Here we search among 10 crystals of space group F-43m that contain ruthenium for a crystal with a net spin moment per atom of 1.09 μB, give or take 0.04 μB. Each candidate is calculated separately with PBE in GPAW 26.7.0. We can draw on earlier calculations here, since they give the density of states near the Fermi level of every candidate. The table that follows summarizes them.

| candidate | DOS within 0.2 eV of the Fermi level (states/eV per atom) |
|---|---|
| AlNiCuRu | 1.2 |
| AlFeNiRu | 0.8 |
| LaTiRuSnO6 | 0.3 |
| BaSrHfRuO6 | 0.3 |
| MnGaPtRu | 0.6 |
| AlCoNiRu | 1.0 |
| TaRuGePbO6 | 0.3 |
| AlNiRhRu | 1.0 |
| AlCoCuRu | 1.2 |
| CoNi2Ru | 1.4 |

To choose among the candidates, we rely on earlier results for crystals of space group F-43m that contain ruthenium. In those, a higher density of states near the Fermi level has mostly been accompanied by a larger net spin moment per atom.

1. For TaRuGePbO6, the first candidate, the result is 0.10 μB.
2. That falls short of the target, so we move to a higher density of states near the Fermi level and calculate CoNi2Ru (1.4 states/eV per atom). The result is 1.06 μB.

That is close enough to 1.09 μB, which makes this crystal the one we wanted. We needed two runs to find it.